### YSi (Cmcm): the biaxial strain in the (100) plane for a given in-plane stress

At which biaxial strain in the (100) plane does the in-plane stress of YSi (Cmcm) reach -1.89 GPa, within 0.40 GPa? Calculations with MACE-MPA-0 in MACE answer this. Results can be obtained at -2.4, -1.2, +1.2 and +2.4 % only.

The first run is at +2.4 % and gives 3.54 GPa. So far the value is too high. It is known that more stretching needs more tensile stress. This points to -1.2 % as the next setting. The result is -1.97 GPa. This is within the tolerance. The search ends. An exact value of -1.89 GPa would lie at about -1.15 %, by interpolation between the runs.